Among 11 crystals that contain germanium, we look for a minimum direct gap of 2.911 eV, within 0.100 eV, by computing one candidate at a time with HSE06@PBE in GPAW. We relax all crystal structures with PBE before these calculations. All candidates come with a known mean atomic mass, given in the following table.

| candidate | mean atomic mass (u) |
|---|---|
| Si5GeSnC5 (R3) | 33 |
| Cs2GePbI6 (P4/mmm) | 131 |
| Ga2SiGeO7 (Cm) | 32 |
| SiGe3 (P6_3mc) | 61 |
| Si3Ge13 (Cm) | 64 |
| HfGeO4 (P2_1/m) | 53 |
| ZrGe3O8 (Amm2) | 36 |
| Ge2SiN4 (Pm) | 33 |
| SiGe5N8 (F-43m) | 36 |
| GeSiO3 (Amm2) | 30 |
| SiGeS4 (P2_1) | 38 |

The choice of candidates follows a trend seen in earlier results for crystals that contain germanium. In these, a higher mean atomic mass usually comes with a smaller minimum direct gap.

We start with Si3Ge13 and obtain a minimum direct gap of 0.698 eV. The value falls short of the target. We therefore choose GeSiO3, whose mean atomic mass is lower at 30 u, and obtain 3.950 eV. A linear estimate from the last two results places the target near a mean atomic mass of 41 u. The nearest remaining candidate, SiGeS4 with 38 u, yields 2.951 eV. This crystal is therefore the one we look for, and the search ends.